### On the biaxial strain in the (001) plane required for a chosen band gap in Ta3NbO10 (Amm2)

At which biaxial strain in the (001) plane does the band gap of Ta3NbO10 (Amm2) come to 2.982 eV, within 0.010 eV? This question is addressed by PBE calculations performed with CP2K. The crystal structures had previously been relaxed with PBEsol. The settings considered here are limited to -3.6, -2.4, -1.2 and 0 %.

A first run is performed at 0 % and gives 2.759 eV.

The starting setting lay at the end of the available range and produced a value that was too low. Only settings on one side are thus admissible, and -2.4 %, tested next, gives 2.983 eV. The target is reproduced within the tolerance, and the search terminates at this point.